To find which of 12 crystals that contain indium has an estimated Vickers hardness of 3.7 GPa within 0.1 GPa, I calculated the estimated Vickers hardness for one candidate at a time with PET-OMAD-S in UPET.

Earlier calculations give the following formation energies for the candidates:

```
candidate	structure	formation energy (eV/atom)
AlGa3In8P12	P1	-0.2678
InAlSb2	I-42d	-0.0949
Al2InP3	I-4m2	-0.4354
Al2Ga2InAs5	Imm2	-0.3258
Al2InAs3	P3m1	-0.3332
In7SbAs5P	R3m	-0.1657
GaIn2Sb2P	I-4m2	-0.1065
Al2In2As3P	Pmm2	-0.3177
Al5GaIn6As2P10	P1	-0.3466
Al2In6Sb7As	Cm	-0.0982
Al2InAs2P	I-4m2	-0.3748
GaIn2N3	I-4m2	-0.1684
```

What helps in picking candidates is that, for crystals that contain indium, earlier results mostly pair a higher formation energy with a lower estimated Vickers hardness.

First up is AlGa3In8P12, with an estimated Vickers hardness of 5.0 GPa. To bring the value down, the next candidate needs a higher formation energy. That is GaIn2N3, with -0.1684 eV/atom, which gives 9.3 GPa. That goes against the rule of thumb: GaIn2N3 is further from the target, so the formation energy alone doesn't decide it. We are above the target, so I chose InAlSb2, which has a higher formation energy (-0.0949 eV/atom). The calculation gives 3.5 GPa. A straight line through the last two results puts the target at a formation energy of about -0.0974 eV/atom. Of the remaining candidates, Al2In6Sb7As comes nearest (-0.0982 eV/atom), and it gives 3.2 GPa. So Al2In6Sb7As didn't follow the trend. Its result is further off, and the formation energy is evidently not all that counts. To bring the value up, the next candidate needs a lower formation energy. That is GaIn2Sb2P, with -0.1065 eV/atom, which gives 3.7 GPa. So this crystal is the one, found after five runs.